The task is to find which of 10 crystals that contain niobium has a formation energy of -0.30 eV/atom, within 0.04 eV/atom. We shall calculate the formation energy with PET-MAD-S 1.6 in UPET 0.3.1, taking one candidate after another.

Before we begin, it helps to look at the volume per atom of each candidate, known from earlier calculations.

```
candidate             volume per atom (Å³)
TaNbSi4 (P2)                          14.4
TaNbSb2 (Imm2)                        21.4
Ta5NbN3 (Cm)                          13.4
NbC (P6_3/mmc)                        13.1
TiNb2AlC2 (P6_3/mmc)                  13.0
Hf4NbN5 (I4/mmm)                      11.5
NbTlGeC (R3m)                         21.1
TaNbBiAs (Cm)                         20.0
Hf2NbVSi4 (Pmmm)                      16.0
TiNbSi3Ge (C2)                        14.6
```

For crystals that contain niobium, earlier results suggest that the formation energy is mostly higher where the volume per atom is larger. This is our guide in choosing the next candidate.

First, Ta5NbN3: the calculation gives -1.06 eV/atom. Too low. Following the rule of thumb, we move to a larger volume per atom and try TaNbBiAs (20.0 Å³), which gives -0.16 eV/atom. Too high. Following the rule of thumb, we move to a smaller volume per atom and try Hf2NbVSi4 (16.0 Å³), which gives -0.31 eV/atom. That is close enough to the target of -0.30 eV/atom, so the search ends with this crystal.